**Pb (fcc): finding the share of Pb replaced by Al that gives a chosen lattice parameter a**

Goal: find the share of Pb replaced by Al at which Pb (fcc) has a lattice parameter a of 5.05 Å (±0.05 Å). All runs used PBE in Quantum ESPRESSO 7.5. Runs are only available at 0, 25, 75 and 100 %.

The first run, at 100 %, gives 4.05 Å.

Since the starting run used an extreme setting and fell short, everything left lies on one side of it. 75 % is next and gives 4.42 Å.

The last two runs, joined by a straight line, put the target near 32 %. The closest available, 25 %, gives 4.88 Å.

A linear estimate from the last two runs points to about 7 %, so I ran the nearest setting, 0 %: 5.03 Å.

That is close enough, so the search stops after four runs.